Which biaxial strain in the (0001) plane gives SiGe9 (R3m) the wanted density?

The question here is at which biaxial strain in the (0001) plane the density of SiGe9 (R3m) reaches 5.062 g/cm³, within 0.010 g/cm³. Calculations with LDA in VASP answer it. One thing to be aware of is that the setting cannot be varied freely. Runs are possible at -1.2, 0, +1.2 and +2.4 % and at no other values.

A first run at +2.4 % gives 4.969 g/cm³.

The current result is too low, and stretching a crystal usually lowers its density. Putting those two together, the next setting to try was 0 %. It gave 5.160 g/cm³.

From the last two runs, a linear estimate gives about +1.2 %. Taking the nearest available setting, +1.2 %, the result is 5.062 g/cm³.

The run at +1.2 % gives 5.062 g/cm³, which is within the tolerance. That makes three runs altogether.